This search finds the biaxial strain in the (001) plane for which Ni3Mo (Pmmn) reaches a mean nearest-neighbour distance of 2.5436 Å, with a tolerance of 0.0007 Å. Runs use MACE-MPA-0 in MACE. Only the following settings are available for runs: 0, +0.8, +1.6 and +2.4 %.

Run 1 is at 0 %: 2.5478 Å. The first run already used a setting at the end of the range, and its value came out too high. That leaves only the settings on one side of it, so the next run uses +0.8 %. It gives 2.5438 Å. This is close enough to 2.5436 Å. The search is complete.